I searched 10 crystals of space group R3m for one with a band gap of 1.916 eV, allowing 0.200 eV either way. The band gap of each candidate came from a separate HSE06@PBE calculation in GPAW. For the crystal structures, a relaxation with another method, PBE+D3(BJ), was done first. For each candidate, the mean atomic mass is already known, as listed below.

| candidate | mean atomic mass (u) |
|---|---|
| LuTlPI | 134.31 |
| AgBiTeSe | 130.86 |
| GaInO2 | 54.14 |
| Mg2AsI | 62.61 |
| LiInNCl | 42.80 |
| YBiTe3 | 136.14 |
| Mg2PBr | 39.87 |
| RbNaBr2O8 | 33.02 |
| GaInTe2 | 109.94 |
| RbKBr2O8 | 34.36 |

Among crystals of space group R3m, a higher mean atomic mass has mostly gone with a smaller band gap in earlier results. I used that to guide the choice.

The first candidate is AgBiTeSe, and its band gap comes out at 0.559 eV. Since the value falls short, the next candidate is GaInTe2, whose mean atomic mass of 109.94 u is lower. The result is 0.585 eV. The result is below the target. I therefore moved to a crystal with a lower mean atomic mass, namely Mg2AsI (62.61 u), which gives 1.568 eV. Drawing a straight line through the last two points, the target should lie near a mean atomic mass of 45.85 u. The closest remaining candidate is LiInNCl at 42.80 u, which gives 1.999 eV. That is close enough to 1.916 eV, so the search stops with this crystal.